# Finding the biaxial strain in the (0001) plane that gives Si5PbN8 (R-3m) a chosen volume per atom

Calculations with PBEsol in the unnamed plane-wave code are used to find out at which biaxial strain in the (0001) plane the volume per atom of Si5PbN8 (R-3m) equals 9.397 Å³, within 0.030 Å³. Only the following settings are available for runs: 0, +1.5, +3 and +4.5 %.

The first run, at +1.5 %, gives 9.627 Å³. Because stretching a crystal usually gives it more volume, a result that is too high points toward 0 %. Running at 0 %, we obtain 9.400 Å³. The value falls within the tolerance, so no further runs are needed. In all, the search took two runs.